## Target band gap: a search among crystals that contain selenium

This workflow searches 11 crystals that contain selenium for a band gap of 1.21 eV, accepting results within 0.05 eV. Each candidate is calculated in turn with PBE+D3 in Quantum ESPRESSO 7.5. All structures were first relaxed with PBE+D3(BJ) and then used unchanged in the calculations. Each candidate's mean atomic mass has already been determined and is shown in the following table.

```
candidate,mean atomic mass (u)
Ga3InSe2S2 (P3m1),68.26
GaInSe2 (P6_3mc),85.62
Ga2TeSe (P-3m1),86.50
Al4Se3S (P3m1),47.11
MgSe2 (I4/mmm),60.75
K4SrSe2F2 (P4/mmm),48.88
GaInTeSe (P-6m2),97.78
Bi4Sb4Te3Se3S6 (Pm),106.75
SiSe2 (Ibam),62.01
As2Te2Se (R-3m),96.80
InBiTeSe2 (R3m),121.87
```

The choice of candidate is guided by earlier results for crystals that contain selenium: in these, the mean atomic mass and band gap mostly move in opposite directions, so a higher mean atomic mass points to a smaller band gap.

We begin with Ga3InSe2S2, which gives 0.94 eV.

Too low. The next choice is MgSe2, whose mean atomic mass of 60.75 u is lower, and it yields 0.00 eV.

The rule of thumb fails for MgSe2, whose result lies further from the target. The mean atomic mass alone does not decide the outcome, and the search carries on. As the value falls short of the target, a crystal with a lower mean atomic mass is chosen next. This is Al4Se3S, at 47.11 u, and the result is 1.23 eV.

The value is close enough to 1.21 eV, so this is the crystal required.